**Finding the biaxial strain in the (001) plane that gives MgZnO2 (P4/mmm) its target band gap**

This memo tracks a search: for MgZnO2 (P4/mmm), what biaxial strain in the (001) plane brings the band gap to 2.255 eV within 0.010 eV? Each run uses r2SCAN in Quantum ESPRESSO 7.5. We did not relax the structures in this step. That had already been done with PBEsol. The choice is restricted to the settings we can actually run, which are -0.75, 0, +0.75 and +1.5 %.

We start at 0 % and get 2.349 eV.

That is too high, and one run does not show which way to move, so the second run goes at +1.5 %. It gives 2.174 eV.

A straight line through the last two runs reaches the target at about +0.81 %. The nearest available setting is +0.75 %, which gives 2.258 eV.

That is inside the tolerance, so the search stops here after three runs.